Among 14 crystals that contain hafnium, we seek one whose maximum zone-centre phonon frequency without LO shift is 416.67 cm⁻¹ within 10.00 cm⁻¹, calculating candidates one by one with PET-MAD-S 1.6 in UPET 0.3.1.

Earlier calculations give the mean nearest-neighbour distance of each candidate, as listed in the table below.

```
candidate   structure  mean nearest-neighbour distance (Å)
SrHfRu4Si4       C2/m                                 2.48
ZrHfC2         P4/mmm                                 2.34
Hf3MoN4          Cmmm                                 2.23
Hf2Ta3C5       I4/mmm                                 2.24
HfW2MoN4         P3m1                                 2.19
HfNb5N6         P-6m2                                 2.21
Li2HfWS6           R3                                 2.36
HfTa2N3         P-3m1                                 2.21
HfTi2Nb2N5       R-3m                                 2.16
Hf4Al2CN        P-3m1                                 2.42
HfSnS4           Imma                                 2.56
Hf3CN2           Immm                                 2.27
HfTiO4         P2_1/c                                 1.97
HfTi2V2N5        Immm                                 2.09
```

Earlier results for crystals that contain hafnium show that those with a larger mean nearest-neighbour distance mostly have a lower maximum zone-centre phonon frequency without LO shift, and this guides the choice of candidate.

1. The first candidate is Hf3MoN4, whose maximum zone-centre phonon frequency without LO shift comes out at 551.16 cm⁻¹.
2. This is too high, so a crystal with a larger mean nearest-neighbour distance is taken next: Hf4Al2CN, whose mean nearest-neighbour distance is 2.42 Å. It gives 611.67 cm⁻¹.
3. Contrary to the rule of thumb, Hf4Al2CN has moved away from the target, and so the mean nearest-neighbour distance cannot be the only factor. We carry on with the remaining candidates. Being too high, the result points towards a larger mean nearest-neighbour distance. The choice falls on HfSnS4 (2.56 Å), which gives 333.72 cm⁻¹.
4. The two most recent results, taken as lying on a straight line, indicate a mean nearest-neighbour distance of approximately 2.52 Å. SrHfRu4Si4, with 2.48 Å, is closest to this and yields 417.03 cm⁻¹.

This is the crystal that was looked for, and no further candidates need be examined.